The task is to find which of 11 crystals that contain cadmium has a minimum direct gap of 3.7 eV, within 0.1 eV. We calculate the minimum direct gap for one candidate at a time with PBE+D3 in Quantum ESPRESSO 7.5. From earlier calculations we already know the volume per atom of every candidate. The values are collected here:

```json
[
  {"candidate": "ZnCd2Se3", "structure": "P3m1", "volume per atom (Å³)": 26.5},
  {"candidate": "Cd4HgTe5", "structure": "Imm2", "volume per atom (Å³)": 35.0},
  {"candidate": "In2CdO4", "structure": "spinel", "volume per atom (Å³)": 14.2},
  {"candidate": "CdCl2", "structure": "R-3m", "volume per atom (Å³)": 25.5},
  {"candidate": "CdCO3", "structure": "R-3c", "volume per atom (Å³)": 11.8},
  {"candidate": "CaCd2As2", "structure": "P-3m1", "volume per atom (Å³)": 23.8},
  {"candidate": "Zn5CdS6", "structure": "P3m1", "volume per atom (Å³)": 20.3},
  {"candidate": "Zn5CdSe6", "structure": "P3m1", "volume per atom (Å³)": 23.5},
  {"candidate": "MgZnCdS3", "structure": "P3m1", "volume per atom (Å³)": 22.4},
  {"candidate": "CaCd2P2", "structure": "P-3m1", "volume per atom (Å³)": 21.9},
  {"candidate": "Cd2TeSe", "structure": "R3m", "volume per atom (Å³)": 31.7}
]
```

Among crystals that contain cadmium, a larger volume per atom mostly goes with a smaller minimum direct gap, according to earlier results. That helps us decide which candidate to try.

1. First we calculate Cd2TeSe and get 0.2 eV.
2. We are below the target. The next crystal, CdCO3, has a smaller volume per atom (11.8 Å³) and gives 3.7 eV.

This is the crystal we were looking for, so the search stops here.